Target mean nearest-neighbour distance of Si3Ge3N8 (P-6): scan over pressure

The question was at which pressure the mean nearest-neighbour distance of Si3Ge3N8 (P-6) would come to 1.752 Å, with a tolerance of 0.002 Å. Calculations with PBE in VASP were used to answer it. Runs could be carried out only at 0, 5, 10, 15 and 20 GPa.

Starting at 0 GPa, the calculation returned 1.775 Å.

The next setting followed from physics: pressure usually brings the atoms closer together. As the value was too high, we ran 5 GPa, which gave 1.763 Å.

From the last two runs, a linear estimate placed the target near 9.6 GPa. We used the closest available setting, 10 GPa, and obtained 1.751 Å.

That result was close enough to 1.752 Å, so the search stopped after three runs.